Here we have 13 crystals that contain niobium, and we want the one whose formation energy is −0.5023 eV/atom, give or take 0.0800 eV/atom. The formation energy of each candidate gets calculated with r2SCAN in the unnamed plane-wave code, one after the other. We can write down the mean nearest-neighbour distance for each candidate, since earlier calculations already give it:

| candidate | mean nearest-neighbour distance (Å) |
|---|---|
| Ti3NbN4 (Cmmm) | 2.120 |
| HfNb2Si6 (C222) | 2.593 |
| TaNb3P4 (R-3m) | 2.523 |
| Nb2SbC (P6_3/mmc) | 2.400 |
| Li2NbSbO6 (P4/m) | 2.042 |
| Nb2CrB2 (P4/mbm) | 2.174 |
| HfNbMo2N4 (P4/mmm) | 2.175 |
| Sr2NbSbO6 (Pmm2) | 2.040 |
| NbPb2BiO6 (P4/mmm) | 2.234 |
| NbVN2 (Pmm2) | 2.129 |
| TiTa2NbGe4 (I-4m2) | 2.597 |
| ZrNbMo2 (Heusler) | 2.833 |
| NbWSi4 (Cmmm) | 2.649 |

So for crystals that contain niobium, earlier results say the mean nearest-neighbour distance and the formation energy mostly rise together. A larger mean nearest-neighbour distance tends to mean a higher formation energy, and we pick on that basis.

1. The first candidate is TaNb3P4, and it gives −0.6534 eV/atom.
2. Below the target. Next is HfNb2Si6, whose mean nearest-neighbour distance is larger at 2.593 Å, giving −0.5181 eV/atom.

So the search is over, since this crystal is the one being looked for.